This section looks for the strain along [001] under uniaxial stress that brings the uniaxial stress of Sr2RuSnO6 (I4/m) to 2.525 GPa within 0.300 GPa. Each run is a SevenNet-0 calculation in SevenNet. Runs can only be done at the following settings: -1.6, -0.8, +0.8 and +1.6 %.

We start at −1.6 % and get −2.923 GPa.

We know that more stretching needs more tensile stress. With the current value too low, that points towards +0.8 %, and the run there gives 1.314 GPa.

A linear estimate from the last two runs points to about +1.49 %. We take +1.6 %, the closest available setting, and get 2.534 GPa.

This is within the tolerance of the target, so the search stops here.